The search looked for a density of states near the Fermi level of 0.373 states/eV per atom, within 0.010 states/eV per atom, among 12 films with (110) faces that contain silicon. Each candidate was calculated in turn in the unnamed code at the r2SCAN level. The following table lists the mean nearest-neighbour distance of every candidate, as obtained in earlier calculations.

```
candidate           crystal structure                     film  mean nearest-neighbour distance (Å)
HfTiSi2Ge2(110)                  F222                    8.6 Å                                2.530
LaPt2Si2(110)                  P4/nmm                    4.3 Å                                2.522
TiNbSi4(110)                     F222                    6.2 Å                                2.436
TiSi2(110)                       Fddd                    4.1 Å                                2.432
TiSiGe(110)                      Fdd2                    8.5 Å                                2.537
TiTaSi3Ge(110)                      –   8 Å, Ge at the surface                                2.507
HfTiSi4(110)                     F222                    8.4 Å                                2.513
ZrSi2(110)                       Fddd                    6.6 Å                                2.488
Zr3Si(110)                     P4_2/n                    7.7 Å                                2.765
TiRu2Si(110)                  Heusler                    6.3 Å                                2.524
Mn5Al3Co10Si2(110)                  –  10 Å, Si at the surface                                2.383
Al2Ni3Si(110)                       –  12 Å, Si at the surface                                2.433
```

In earlier results for films with (110) faces that contain silicon, those with a larger mean nearest-neighbour distance tended to have a higher density of states near the Fermi level. Candidates were chosen with this in mind.

HfTiSi2Ge2(110) was calculated first. Its density of states near the Fermi level was 0.509 states/eV per atom.

Too high. The search moved to a smaller mean nearest-neighbour distance and chose TiNbSi4(110), at 2.436 Å, which gave 0.548 states/eV per atom.

For TiNbSi4(110), the result departed from the target in spite of its mean nearest-neighbour distance, so the rule of thumb did not fully hold. A candidate with a smaller mean nearest-neighbour distance was needed because the result was too high. Mn5Al3Co10Si2(110), with 2.383 Å, gave 0.376 states/eV per atom.

This was the crystal sought, and the search ended after three runs.